**A crystal with a chosen Debye temperature among crystals that contain bismuth**

There are 16 crystals that contain bismuth to choose from. We want one with a Debye temperature of 398 K, give or take 7 K. We calculate one candidate at a time with PET-MAD-S 1.6 in UPET 0.3.1.

Below is the volume per atom of each candidate. These numbers are from earlier calculations.

```
candidate    structure  volume per atom (Å³)
Cs4LiAgBi2        C2/m                44.399
La2BiTe       I4_1/amd                35.450
GaIn2BiSb2          Cm                33.929
AlGa3Bi3P         Pmm2                28.806
Al3GaBiSb3        Pmm2                30.067
Al2In2BiAs3         Pm                27.765
Al2GaBiAs2       I-4m2                25.753
CdSnBi2          I-42d                38.194
LiBiPCl         Pmn2_1                24.060
LaBi         rock salt                36.845
Ca2ZnBi2          Ibam                29.861
GaInBiAs           R3m                30.163
Cs2AgBiI5Br       I4mm                42.944
InBiN2          P4/mmm                14.720
BaCdBiF         P4/nmm                26.979
Cd2Sn2Bi3Sb         C2                37.325
```

The choice was guided by earlier results for crystals that contain bismuth. In that group, those with a larger volume per atom mostly have a lower Debye temperature. First we calculate Cs2AgBiI5Br. It gives 121 K. Since the result is too low, we look for a smaller volume per atom. InBiN2 has 14.720 Å³. Its result is 393 K. This is within the tolerance of the target. So this is the crystal we were looking for.